Exercise: at which biaxial strain in the (0001) plane does the volume per atom of ZnHgS2 (R3m) reach 23.006 Å³, within 0.030 Å³? We answer this with calculations using Stillinger-Weber in LAMMPS. Calculations are available only at 0, +1, +2 and +3 %.

Start with 0 %. The calculation returns 22.313 Å³. The value so far is too low. We know that stretching a crystal usually gives it more volume. So the next setting is +1 %, on the side this points to. It gives 22.536 Å³. Draw a straight line through the last two results. It meets the target near +3.1 %. We run at +3 %, the closest setting. The result is 22.989 Å³. This is within the tolerance, so the search ends.